Using UPET 0.3.1 with PET-MAD-S 1.6, we search for the biaxial strain in the (0001) plane at which the mean nearest-neighbour distance of MgZnO2 (P3m1) comes to 1.984 Å within 0.001 Å. The choice is restricted to the settings -1.5, 0, +1.5 and +3 %, since runs are possible at these values only.

The first run, at 0 %, gives 1.971 Å. It is well established that stretching a crystal usually moves its atoms apart. With the current value too low, the sensible next choice is +3 %, and it yields 1.984 Å. This meets the tolerance, and the search ends here, having taken two runs in total.